Using UPET with PET-OMat-S, we searched for the biaxial strain in the (001) plane that brought the density of Pd (fcc) to 11.68 g/cm³, within a tolerance of 0.01 g/cm³. Only the settings -3, -2, -1 and 0 % were available for the calculations.

We started at 0 % and obtained 11.53 g/cm³.

The next step followed from the fact that stretching a crystal usually lowers its density. Given that the value so far was too low, -2 % was evaluated and produced 11.61 g/cm³.

Drawing a straight line through the last two points gave an estimate of about -3.8 %. The nearest available setting was -3 %, which gave 11.68 g/cm³.

The result was accordingly accepted as matching the target of 11.68 g/cm³, and the search was stopped.